We look for the biaxial strain in the (001) plane at which Pt2Si (I4/mmm) has a Fermi velocity of 7.822 ×10⁵ m/s, within 0.300 ×10⁵ m/s. All runs use LDA in FLEUR. The structures used here had been relaxed with PBEsol. At present, runs can be done only at -3, -1.5, 0, +1.5 and +3 %.

At 0 %, the first run gives 10.551 ×10⁵ m/s.

This is too high, and one run does not show which way to go, so a second run follows at +1.5 %. It gives 7.875 ×10⁵ m/s.

That lies within tolerance of the target of 7.822 ×10⁵ m/s. The search ends after two runs.